The goal is to find the biaxial strain in the (10-10) plane that gives NiPd (WC type) a density of states near the Fermi level of 2.047 states/eV per atom, within 0.005 states/eV per atom. Calculations with PBE in VASP are used for this. We were limited to runs at -1.5, -0.75, 0, +0.75 and +1.5 %.

The first run, at +1.5 %, gives 2.071 states/eV per atom. A value above the target at the end of the range leaves only one direction open. The run with +0.75 % comes next and gives 2.058 states/eV per atom. The last two runs define a straight line. This line reaches the target at roughly +0.12 %. The run at the nearest setting, 0 %, gives 2.034 states/eV per atom. Between 0 % and +0.75 % there is no further setting. The target of 2.047 states/eV per atom lies between their two results. Still, both are outside the tolerance. Of the two, +0.75 % comes closest with 2.058 states/eV per atom. A linear estimate gives about +0.41 % for the target.